Biaxial strain in the (001) plane and the mean nearest-neighbour distance of CaF2 (fluorite)

The aim was to find the biaxial strain in the (001) plane at which the mean nearest-neighbour distance of CaF2 (fluorite) reached 2.3351 Å, within 0.0020 Å. Each run was a PBE+D3(BJ) calculation in Quantum ESPRESSO. Runs were possible only at -3, -2, -1 and 0 %.

The search began at 0 %, which gave 2.3672 Å.

At this point the result was too high. It is known that stretching a crystal usually moves its atoms apart, so the search moved to -1 %. This gave 2.3558 Å.

The straight line through the two latest points met the target at about -2.8 %. At -3 %, the nearest available setting, the result was 2.3343 Å.

That value was close enough to 2.3351 Å, and the search stopped there, having taken three runs.